Density of WGe2 (I4/mmm) as a function of pressure

This section determines, by PBEsol calculations in VASP, the pressure for which the density of WGe2 (I4/mmm) is 12.480 g/cm³, within 0.010 g/cm³. Runs are restricted to the settings 0, 1.5, 3 and 4.5 GPa.

The search begins at 0 GPa, where the result is 12.202 g/cm³.

At this stage the result was too low. It is known that pressure raises the density. Accordingly, the search moved to 1.5 GPa, where the calculated value was 12.296 g/cm³.

A linear estimate from the last two runs places the target near 4.4 GPa. The closest available setting is 4.5 GPa, which gives 12.477 g/cm³.

This result lies within the tolerance, and the search ended.